What pressure puts the change in volume per atom of MnSnO3 (R-3) at -6.6 %? Within 0.2 % is good enough. We try settings one by one with PBEsol in GPAW 26.7.0. The choices are 3, 6, 9 and 12 GPa. Those are the only settings we can run.

Start with 3 GPa. It comes out at -1.9 %. Too high at the extreme setting. So we can drop that end and look only the other way. 6 GPa is next. The result is -3.6 %.

The straight line through the last two results reaches the target near 11.3 GPa. So next is 12 GPa, the closest we have. That gives -6.6 %. That is within the tolerance. We stop here.